The task is to pick, from 8 crystals of space group R3m, a crystal whose maximum zone-centre phonon frequency without LO shift is 579 cm⁻¹, within 20 cm⁻¹. The maximum zone-centre phonon frequency without LO shift is computed with PBE in GPAW, one candidate after another. From earlier calculations, the bulk modulus of each candidate is already known:

```
candidate,bulk modulus (GPa)
GeTe,32.95
LiAlS2,39.39
GaBSbAs,75.27
LiGaSe2,32.00
SiSnC2,158.70
YScN2,124.05
GeS,38.32
GeSe,36.49
```

Among crystals of space group R3m, the earlier results show a trend: a higher bulk modulus mostly comes with a higher maximum zone-centre phonon frequency without LO shift. This tells us where to look.

Starting with SiSnC2, the calculated maximum zone-centre phonon frequency without LO shift is 790 cm⁻¹.

That is too high, so the next candidate should have a lower bulk modulus: YScN2, with 124.05 GPa. It gives 581 cm⁻¹.

That is within tolerance, so this crystal is the answer to the search.